Which of 10 crystals of space group P-4m2 that contain phosphorus has an elastic constant C11 within 3.0 GPa of 104.4 GPa? Candidates are calculated one by one with PET-OMat-S in UPET.

For each candidate, the formation energy from earlier calculations is given below.

| candidate | formation energy (eV/atom) |
|---|---|
| In4SbAsP2 | −0.17 |
| Fe2PCl | 0.06 |
| AlInP2 | −0.42 |
| Co2PCl | −0.05 |
| Al2AsP | −0.55 |
| Ga2SbP | −0.21 |
| Al3AsP2 | −0.57 |
| In2SbP | −0.13 |
| In6Sb5P | −0.11 |
| Al2SbP | −0.32 |

The candidates are crystals of space group P-4m2 that contain phosphorus. For such crystals of space group P-4m2 that contain phosphorus, earlier results link a higher formation energy with a lower elastic constant C11 in most cases. The choice relies on this link.

The first candidate is Al2SbP, with an elastic constant C11 of 119.6 GPa.

The result is too high, so the next candidate has a higher formation energy: In4SbAsP2, at −0.17 eV/atom. It gives 85.2 GPa.

On a linear estimate, the target corresponds to a formation energy of about −0.25 eV/atom. Among the candidates not yet tried, Ga2SbP is closest with −0.21 eV/atom. Its result is 114.3 GPa.

The search ends without a match. Judging from the results so far and the rule guiding the search, the wanted crystal should have a formation energy between −0.21 eV/atom and −0.17 eV/atom, but none of the remaining candidates falls in that range. The closest result was that of Ga2SbP, at 114.3 GPa.